Which of 9 point defects in crystals that contain tin reaches a maximum gap near the Fermi level of 1.95 eV within 0.09 eV? I address this with PBEsol calculations in the unnamed plane-wave code, one candidate after another. The distance to the site's neighbours of each candidate is known from earlier calculations and is listed in the table below.

| candidate | crystal structure | defect | mean distance to neighbours (Å) |
|---|---|---|---|
| SiSn | zinc blende | Sb-doped, cell of 32 atoms | 2.6332 |
| Sn2O3 | – | Sb-doped, sheet, cell of 30 atoms | 2.1281 |
| ZnSnF6 | R-3 | Pb-doped, cell of 32 atoms | 2.0836 |
| CdAg2SnSeS3 | Cm | 16.7% Cl | 2.7653 |
| Sr4SnO6 | R-3c | Sb-doped, cell of 44 atoms | 2.1522 |
| Zr2HfSnS2O6 | Fmm2 | Ti-doped, cell of 24 atoms | 1.8849 |
| BeSnAsP | Cc | Al-doped, cell of 32 atoms | 2.3958 |
| SiGeSn2O8 | Cmm2 | In-doped, cell of 48 atoms | 2.1138 |
| Ge4Sn2Te3Se3 | Cm | Bi-doped, cell of 36 atoms | 3.0567 |

For point defects in crystals that contain tin, earlier results indicate that the maximum gap near the Fermi level is mostly smaller where the distance to the site's neighbours is larger. This guides my choice.

I begin with In-doped SiGeSn2O8 and find a maximum gap near the Fermi level of 1.53 eV. Since the value is too low, the next candidate should have a smaller distance to the site's neighbours. I take Ti-doped Zr2HfSnS2O6 (1.8849 Å), which yields 1.91 eV. I therefore take this crystal as the one I was looking for, since its result meets the target within the tolerance. In total I made two runs.